A worked search: the Debye temperature of crystals that contain scandium

Which of 11 crystals that contain scandium had a Debye temperature of 505 K, within 20 K? To find out, we calculated the Debye temperature of one candidate at a time, using r2SCAN+rVV10 in VASP 6.6.1.

We began by looking up the volume per atom of each candidate, which earlier calculations had already provided. These values are collected here.

```
candidate	volume per atom (Å³)
ScGaN2 (R-3m)	10.380
Ba2ScGaO4F2 (I4/mmm)	13.529
YSc2AlN4 (P2/m)	11.552
ScIn3 (Cu3Au type)	22.435
ScN (NiAs type)	11.739
ScSe (NiAs type)	20.532
ScN (rock salt)	11.387
YScN2 (P4/mmm)	13.093
ScTe (NiAs type)	25.460
ScGa3 (Cu3Au type)	16.709
ScPd3 (Cu3Au type)	15.596
```

Among crystals that contain scandium, a larger volume per atom had mostly gone together with a lower Debye temperature in earlier results. This pattern helped us decide which candidate to try.

The search started with ScTe. The calculation gave 296 K.

Too low. We moved to a crystal with a smaller volume per atom and chose ScSe, at 20.532 Å³. Its result was 396 K.

From a linear estimate through the last two points, the target lay near a volume per atom of 15.160 Å³. The nearest candidate left was ScPd3, with 15.596 Å³. Its result was 355 K.

Here the rule of thumb failed: the result for ScPd3 was further from the target than before. Other things besides the volume per atom played a part, so we went on. Since the value was too low, the next candidate needed a smaller volume per atom. We took YScN2 (13.093 Å³), which gave 739 K.

A straight line through the last two results put the target at a volume per atom of about 14.618 Å³. Of the candidates left, Ba2ScGaO4F2 came nearest (13.529 Å³), and it gave 507 K.

That was close enough, and we had found the crystal we were after.